The question is at which share of As replaced by P the lattice parameter c of Al2B2SbAs3 (Cm) reaches 6.7747 Å, within 0.0200 Å. I answered it with SevenNet-0 calculations in SevenNet. You can't pick an arbitrary value here. Runs are possible only at 0, 16.7, 66.7, 83.3 and 100 %.

The run at 83.3 % is the starting point, and it yields 6.6599 Å.

This falls short of the target. To find out which way to move, the next run is at 66.7 %, and it comes out at 6.7243 Å.

The last step helped but fell short, so the next run goes further, to 16.7 %. The result is 6.8379 Å.

So the search finishes without a setting that works. The target 6.7747 Å lies between the values for the adjacent settings 16.7 % and 66.7 %, and neither is within tolerance. 66.7 % is the nearer of the two at 6.7243 Å. Drawing a straight line between them gives an estimate of about 45 %.